Among 9 crystals that contain zinc, a crystal with a volume per atom of 27.7 Å³, within 0.6 Å³, was sought. Candidates were calculated one after another with revPBE in SIESTA 5.4.2. The mean atomic mass was already known for every candidate, as listed below.

```json
[
  {"candidate": "Ti2ZnPt", "structure": "P4mm", "mean atomic mass (u)": 89.05},
  {"candidate": "MgZnCd4O6", "structure": "Cm", "mean atomic mass (u)": 52.94},
  {"candidate": "ZnPbS2", "structure": "P3m1", "mean atomic mass (u)": 84.17},
  {"candidate": "ZnGeN2", "structure": "P3m1", "mean atomic mass (u)": 41.51},
  {"candidate": "Cu2ZnSnS4", "structure": "I-4", "mean atomic mass (u)": 54.93},
  {"candidate": "ZnInSiN3", "structure": "Cc", "mean atomic mass (u)": 41.72},
  {"candidate": "Zr2ZnPt", "structure": "P4mm", "mean atomic mass (u)": 110.73},
  {"candidate": "ZnSnAs2", "structure": "I-42d", "mean atomic mass (u)": 83.48},
  {"candidate": "ZnRh2O4", "structure": "spinel", "mean atomic mass (u)": 47.89}
]
```

Among crystals that contain zinc, a higher mean atomic mass had mostly gone with a larger volume per atom in earlier results, and the candidates were chosen accordingly.

The first candidate was Cu2ZnSnS4, with a volume per atom of 21.4 Å³. This was too low, so a crystal with a higher mean atomic mass came next: ZnSnAs2, with 83.48 u. It gave 27.8 Å³. This crystal was the one sought, and no further candidates were examined.